Which of 12 films with (100) faces that contain germanium had a maximum atomic spin moment of 2.837 μB, within 0.100 μB? To find out, we calculated the maximum atomic spin moment of one candidate at a time, using PBEsol in Quantum ESPRESSO 7.5.

For each candidate, the density of states near the Fermi level was available from earlier calculations, and we gathered these values into the table below.

```
candidate       crystal structure                   film  DOS within 0.2 eV of the Fermi level (states/eV per atom)
MnAlGe(100)                P4/nmm                  3.9 Å                                                        0.8
VNi4Si2Ge(100)                  –  9 Å, V at the surface                                                        0.7
LaCoAgGe2(100)              I-4m2                  4.2 Å                                                        0.7
SrFePdGe2(100)              I-4m2                  6.4 Å                                                        0.6
LaFeGe3(100)                 I4mm                  8.6 Å                                                        0.7
TiVSiGe(100)                    –  7 Å, V at the surface                                                        0.8
CoRuSiGe(100)                P2_1                  9.3 Å                                                        0.6
CaMn2Ge2(100)              I4/mmm                  5.9 Å                                                        0.7
Co5Si3Ge2(100)               C2/m                 17.9 Å                                                        0.6
MgMnGe(100)                P4/nmm                  7.7 Å                                                        0.7
VGeO4(100)                   Cmmm                 12.7 Å                                                        0.3
Mn2RuGe(100)                 Ama2                  6.1 Å                                                        1.0
```

Among films with (100) faces that contain germanium, a higher density of states near the Fermi level had mostly gone together with a larger maximum atomic spin moment in earlier results. This pattern helped us decide which candidate to try.

The search started with CoRuSiGe(100). The calculation gave 0.002 μB. Since the value was too low, the next candidate needed a higher density of states near the Fermi level. We took Mn2RuGe(100) (1.0 states/eV per atom), which gave 3.039 μB. The last value was too high, so we looked for a lower density of states near the Fermi level. With 0.8 states/eV per atom, MnAlGe(100) fit, and it gave 2.853 μB. This crystal met the target of 2.837 μB within the tolerance, so we stopped.